**Selecting from crystals that contain boron a crystal with a wanted volume per atom**

Task: search 16 crystals that contain boron for a volume per atom of 16.58 Å³ within 0.40 Å³, running PBE in Quantum ESPRESSO for one candidate at a time. Each candidate's mean atomic mass is available from the start:

| candidate | structure | mean atomic mass (u) |
|---|---|---|
| AlFe2B2 | Cmmm | 32.1 |
| TiB2 | P6/mmm | 23.2 |
| GaBP2 | P3m1 | 35.6 |
| ScAl2BN4 | Pm | 20.7 |
| CrFeB8 | C2/m | 19.4 |
| Sc3NiBC3 | Cm | 30.1 |
| AlB2N3 | I-4m2 | 15.1 |
| Al3BSb2As2 | Amm2 | 60.6 |
| Sc3CoBC3 | Cm | 30.1 |
| AgBF4 | Cmcm | 32.4 |
| BSbO4 | P6_422 | 32.8 |
| InBTeF4 | F-43m | 47.0 |
| RbBF4 | P4/mbm | 28.7 |
| TiMn2B6 | R-3m | 24.7 |
| Li3InB | Pm-3m | 29.3 |
| TaInB4 | Pmmm | 56.5 |

Guide: in earlier results for crystals that contain boron, the volume per atom is mostly larger where the mean atomic mass is higher.

We start with CrFeB8: 7.36 Å³. Too low, so the next pick has a higher mean atomic mass: GaBP2, 35.6 u, giving 16.00 Å³. Since the value is too low, InBTeF4 follows, its mean atomic mass being higher at 47.0 u. It yields 16.40 Å³. This is the one looked for. It agrees with 16.58 Å³ within the tolerance.